Exercise: which of 12 crystals that contain tantalum has an elastic constant C44 of 165 GPa, within 4 GPa? The elastic constant C44 is calculated one candidate at a time with PET-OMat-S in UPET 0.3.1. Earlier calculations give the following values of formation energy for the candidates.

```
candidate,structure,formation energy (eV/atom)
Ta3NbAl8,P3m1,-0.219
TiTaW2,P4mm,-0.019
Ta2Al5Rh,P4/mmm,-0.272
ZrTaCN,P4/mmm,-1.166
TaWB4,P-6m2,-0.460
TaAlCoNi,P4mm,-0.417
Ta7Cu6,R-3m,0.022
Ta3NbV2N6,P-6,-1.054
Ta2CoCuSn2,P3m1,0.055
TaNb4C2N3,P-6m2,-0.795
TaAlC2,P6_3mc,-0.028
TiTa2Co8W,P3m1,-0.185
```

The choice is guided by a trend seen in earlier results for crystals that contain tantalum: a higher formation energy mostly comes with a lower elastic constant C44. Start with TaAlCoNi. The result is 115 GPa. This is too low, so a crystal with a lower formation energy is tried next: TaNb4C2N3, whose formation energy is -0.795 eV/atom. It gives 145 GPa. A straight line through the last two results puts the target at a formation energy of about -1.047 eV/atom. Of the remaining candidates, Ta3NbV2N6 comes nearest (-1.054 eV/atom). It gives 162 GPa. The search therefore ends with this crystal.